The aim was to find the pressure that brings the lattice parameter c of GaCuSeS (Cc) to 6.54 Å, within 0.01 Å. The calculations used PBEsol in VASP. Calculations are available only at 0, 2, 4 and 8 GPa.

The starting point was 0 GPa, which gave 6.59 Å.

So far the result is too high. It is known that pressure usually shortens the lattice parameters. The search therefore moves to 4 GPa. There the value is 6.49 Å.

A straight line through the last two runs reaches the target at about 2.0 GPa. The nearest available setting is 2 GPa, which gave 6.54 Å.

This meets the tolerance. In total, the search required three runs.